### Finding the biaxial strain in the (001) plane that gives Zn2GaPN4 (I-4) its wanted minimum direct gap

Calculations with optPBE-vdW in VASP tell us at which biaxial strain in the (001) plane the minimum direct gap of Zn2GaPN4 (I-4) equals 2.59 eV within 0.01 eV. Only the settings 0, +1, +2 and +3 % are available for a run, and the search stays within them.

The search begins at 0 %, which gives 2.78 eV. The search starts at the end of the available range, but the value there is too high. As a result, every remaining candidate lies on one side, and +2 % comes next. It yields 2.68 eV. A linear estimate gives about +3.8 %. Since +3 % is the nearest available setting, we run it and get 2.58 eV. With 2.58 eV at +3 %, the result lies close enough to 2.59 eV, and the search ends after three runs.